The shear modulus should be 97.6 GPa, within 4.0 GPa. Candidates: 11 crystals that contain hafnium, calculated in turn with PET-OMAD-S in UPET. The candidates and their volumes per atom, as found in earlier calculations, are as follows.

```
candidate	volume per atom (Å³)
ScHfRu2 (P4/mmm)	16.14
HfNb4N5 (I4/m)	10.76
Hf2TaNbC4 (Imm2)	11.54
Hf2SiGeS2 (P-4m2)	16.55
HfNi (Cmcm)	15.75
MgHfP2 (R-3m)	18.31
HfNb3Si4 (Pm)	15.51
ZrHfTi2Si4 (Pmmm)	15.72
HfWSiC (R3m)	13.98
HfTa2Nb2N5 (I4/mmm)	10.69
HfAlB4 (Pmmm)	9.17
```

Earlier results for crystals that contain hafnium show that those with a larger volume per atom mostly have a lower shear modulus. This guides the choice of the next candidate. The first candidate is Hf2TaNbC4. Its shear modulus comes out as 163.6 GPa. Too high, so a crystal with a larger volume per atom is next: HfNb3Si4 (volume per atom 15.51 Å³). It gives 97.3 GPa. This crystal is the one that was looked for, and the search ends.